### Si2GeSn (R3m): minimum direct gap against thickness of a hydrogen-capped film with (11-20) faces

Search for the thickness of a hydrogen-capped film with (11-20) faces that brings the minimum direct gap of Si2GeSn (R3m) to 2.3 eV, within 0.1 eV, using r2SCAN calculations in the unnamed plane-wave code. Possible settings for the runs: 4.1, 6.2, 8.3 and 10.3 Å only.

Began at 8.3 Å and got 1.4 eV. The value is too low, but a single run gives no direction. Tried 10.3 Å next and got 1.3 eV. Since the last step went away from the target, the next run is at 6.2 Å, on the other side. It gives 1.7 eV. Still short of the target after the last step, so further in the same direction, to 4.1 Å. Result: 2.3 eV. Inside the tolerance, so search finished. Total: four runs.